A Young's modulus of 258.22 GPa, within 8.00 GPa, is sought among 14 crystals of space group P31m. For this purpose, the candidates are calculated individually with the unnamed code at the r2SCAN level. The candidates are listed below together with their mean nearest-neighbour distance, taken from earlier calculations.

| candidate | mean nearest-neighbour distance (Å) |
|---|---|
| Ga6P5N | 2.19 |
| GaIn5N6 | 2.07 |
| Si2SnC | 2.02 |
| Al6AsN5 | 1.94 |
| SiSn5C6 | 2.05 |
| Rb3As5O9 | 1.94 |
| Al6Sb3AsP2 | 2.47 |
| AlGa2In3As6 | 2.51 |
| AlGa2In3P6 | 2.41 |
| ScIn5N6 | 2.14 |
| Si9Ge2Sn | 2.39 |
| Si2GePb3C6 | 1.99 |
| ZnCd5SeS5 | 2.47 |
| Al5InP6 | 2.38 |

Earlier results for crystals of space group P31m show that those with a larger mean nearest-neighbour distance mostly have a lower Young's modulus. This was used to guide the choice of candidates.

The first candidate is AlGa2In3P6, for which a Young's modulus of 105.90 GPa is obtained. As the value falls short of the target, a candidate with a smaller mean nearest-neighbour distance is chosen, namely Al6AsN5 (1.94 Å), which yields 261.17 GPa. This is within the tolerance of the target, 258.22 GPa, and this crystal is therefore identified as the one sought. The search ended after two runs.